**Search over pressure for a prescribed lattice parameter c of Al2GaN3 (C222)**

The aim here is to find the pressure for which Al2GaN3 (C222) has a lattice parameter c of 4.3931 Å, to within 0.0030 Å. Calculations were carried out with VASP at the r2SCAN level. Runs are available at 0, 2.5, 5 and 7.5 GPa and at no other settings.

We began at 0 GPa, which yields 4.4091 Å. Because pressure usually shortens the lattice parameters, a result that is too high points towards 2.5 GPa. The calculation at that setting gives 4.3912 Å. This lies within the tolerance, and the search ends here. An interpolation of the results places the exact target of 4.3931 Å at about 2.23 GPa.